The task is to find the biaxial strain in the (10-10) plane at which La2O3 (P-3m1) has a strain normal to the plane of 1.24 %, within 0.30 %. The runs use r2SCAN+D4 in the unnamed plane-wave code. At settings other than -2.4, -1.2, +1.2 and +2.4 %, no runs are possible.

The first run, at +1.2 %, gives -1.32 %. Known from physics: a crystal that is stretched in a plane usually gets thinner across it. With the current value too low, the search moves to -2.4 % and obtains 2.95 %.

The straight line through the last two points meets the target near -1.0 %. Next, then, is -1.2 %, with 1.43 %. This is within the tolerance, so the search ends here.